**Selecting from crystals that contain oxygen by minimum direct gap**

Using SIESTA 5.4.2 with LDA, we screen 13 crystals that contain oxygen one by one for a minimum direct gap of 1.2 eV within 0.1 eV.

From earlier calculations, the candidates have the following formation energies:

| candidate | structure | formation energy (eV/atom) |
|---|---|---|
| Ba3Zr2O7 | I4/mmm | −3.69 |
| BaSrHfTiO6 | F-43m | −3.76 |
| Sc2Sn2O7 | C2/m | −2.67 |
| WO3 | Pbca | −2.54 |
| MgGe2SnO4 | I4mm | −1.72 |
| ZrO2 | C2/m | −3.81 |
| TiSiO4 | F-43m | −3.13 |
| WO3 | P-42_1m | −2.53 |
| BaZnSO | Cmcm | −2.14 |
| Zn2Ga3InO8 | R-3m | −2.07 |
| Sr2HfSnO6 | P4/mmm | −3.20 |
| Pb3SeO6 | Cmcm | −1.03 |
| Sr2ZrHfO6 | I4/m | −3.86 |

Guided by earlier results, in which crystals that contain oxygen with a higher formation energy mostly show a smaller minimum direct gap, the search proceeds accordingly.

1. The calculation begins with TiSiO4 and yields 4.4 eV.
2. The value is too high. MgGe2SnO4, with a higher formation energy (−1.72 eV/atom), gives 1.4 eV.
3. This is too high, so a crystal with a higher formation energy follows: Pb3SeO6 (−1.03 eV/atom), giving 1.2 eV.

This is the crystal sought, found after three runs.